At what biaxial strain in the (010) plane does the density of TiTaNbN3 (Imm2) come to 9.40 g/cm³, within 0.03 g/cm³? Calculations with PBEsol in VASP provide the answer. Only a fixed set of settings could be run, namely 0, +1.2, +2.4 and +3.6 %.

The starting point was 0 %, where the value came out as 9.94 g/cm³.

It is known that stretching a crystal usually lowers its density. Because the current value was too high, this pointed to +1.2 % as the next setting, and the run there gave 9.75 g/cm³.

A linear estimate from the last two results puts the target near +3.4 %. I used the closest available setting, +3.6 %, which gave 9.39 g/cm³.

Since this value lies within the tolerance, no further runs were needed, and the search took three runs in total.